For HgAsI2N (Amm2), which pressure brings the band gap to 0.7 eV? We accept a result within 0.1 eV. Calculations are done with LDA, using SIESTA. The structures used here come from an earlier relaxation with rev-vdW-DF2. Runs are possible only at 0, 1.5, 3 and 6 GPa.

The search begins at 0 GPa, where the value is 1.3 eV. The first run used the setting at one end of the range, and its value came out too high. Only settings on one side remain, so 3 GPa is next. It gives 1.0 eV. The linear estimate from the last two runs is about 6.0 GPa. We take 6 GPa, the closest available setting. The result is 0.7 eV. The result lies within the tolerance, so the search is over.